Which biaxial strain in the (001) plane gives MgZnO2 (P4/mmm) a minimum direct gap of 4.474 eV? A deviation of up to 0.010 eV is accepted. The minimum direct gap is calculated with HSE06@PBE in GPAW 26.7.0. Before these calculations, each structure was relaxed with PBEsol. The choice of setting is limited to -0.75, 0, +0.75 and +1.5 %.

At −0.75 %, the result is 4.618 eV. The value from the first run is too high. That run used an extreme setting, so every remaining setting lies on one side. We try 0 % next and get 4.557 eV.

By a linear estimate, the target lies at about +1.02 %. The closest available setting is +0.75 %, and it gives 4.469 eV. Close enough to the target of 4.474 eV. The search ends after three runs.

Below is every run so far, listed in order of execution.

```json
[
  {"strain (%)": -0.75, "minimum direct gap (eV)": 4.618},
  {"strain (%)": 0, "minimum direct gap (eV)": 4.557},
  {"strain (%)": 0.75, "minimum direct gap (eV)": 4.469}
]
```